## Finding the strain along [100] under uniaxial stress that gives VPt (Pmma) its target volume per atom

We want the strain along [100] under uniaxial stress at which the volume per atom of VPt (Pmma) comes to 14.093 Å³, give or take 0.010 Å³. Calculations with TM in VASP 6.6.1 should tell us. Keep in mind that the calculations can only be done at 0, +1.2, +2.4 and +3.6 %.

At 0 %, the first result is 13.925 Å³.

So far the result is too low. We know that stretching a crystal usually gives it more volume, so that points to +1.2 % as the next setting. It gives 14.017 Å³.

A straight line through the last two runs reaches the target at about +2.2 %. The nearest available setting is +2.4 %, which gives 14.092 Å³.

That is inside the tolerance, so the search stops here after three runs.

The runs described above are gathered in the following table, listed in the order they were run.

| strain (%) | volume per atom (Å³) |
|---|---|
| 0 | 13.925 |
| 1.2 | 14.017 |
| 2.4 | 14.092 |